### Setting the lattice parameter a of Al2SbAs (Cm) by varying the share of Al replaced by Ge

At which share of Al replaced by Ge does the lattice parameter a of Al2SbAs (Cm) reach 21.9204 Å, within 0.0200 Å? Calculations with r2SCAN in the unnamed code answer this. Runs can only be done at 0, 4.17, 8.33 and 16.67 %. Nothing in between is available.

We start at 0 % and obtain 21.7952 Å. Run 1 was at an end of the available range. The value was too low. The search continues on the one remaining side. Setting 8.33 % gives 21.9852 Å. The linear estimate from the last two runs puts the target near 5.5 %. We run at 4.17 %, the closest setting, and obtain 21.9249 Å. This lies within the tolerance, and the search ends.